This section follows a search through 8 crystals of space group Amm2 for a band gap of 0.44 eV, with a tolerance of 0.06 eV, where each candidate was calculated in turn with WC in SIESTA.

For each candidate, the formation energy is already known from previous calculations and is shown below.

<table>
<tr><th>candidate</th><th>formation energy (eV/atom)</th></tr>
<tr><td>Na5LiS6</td><td>-0.98</td></tr>
<tr><td>Zn4AlGa7</td><td>0.00</td></tr>
<tr><td>VTlF8</td><td>-2.39</td></tr>
<tr><td>NiPd5Ge3</td><td>-0.50</td></tr>
<tr><td>TaTlF8</td><td>-2.67</td></tr>
<tr><td>NbTlF8</td><td>-2.58</td></tr>
<tr><td>Ag2AuPd3</td><td>-0.04</td></tr>
<tr><td>K2Ta2P3Cl3</td><td>-0.71</td></tr>
</table>

Since earlier results for crystals of space group Amm2 mostly pair a higher formation energy with a smaller band gap, candidates were chosen with this in mind.

1. Starting with K2Ta2P3Cl3, the calculation yields 0.00 eV.
2. Since the result lies below the target, the next candidate has a lower formation energy. It is VTlF8, at -2.39 eV/atom, and it gives 1.50 eV.
3. Drawing a straight line through the last two points gives a formation energy of roughly -1.20 eV/atom for the target, and the nearest remaining candidate, Na5LiS6 (-0.98 eV/atom), yields 0.47 eV.

With a result of 0.47 eV, Na5LiS6 meets the target of 0.44 eV, and the search ends after three runs.